ZrSnSe4 (single layer): share of Se replaced by S required for a given work function

This report covers a search for the share of Se replaced by S that gives ZrSnSe4 (single layer) a work function of 6.017 eV within 0.010 eV, based on LDA calculations in VASP. Only 0, 25, 50 and 75 % are available as settings for the runs.

Run 1 at 0 %: 5.979 eV. With 50 %, the next run gives 6.057 eV. This follows from the first run, which used the outermost setting and returned a value that was too low, so only one side of the range was left to search. By a linear estimate the target lies at about 24 %. The nearest setting, 25 %, is run next and gives 6.012 eV. 25 % gives 6.012 eV, which is within tolerance. The search is complete after three runs.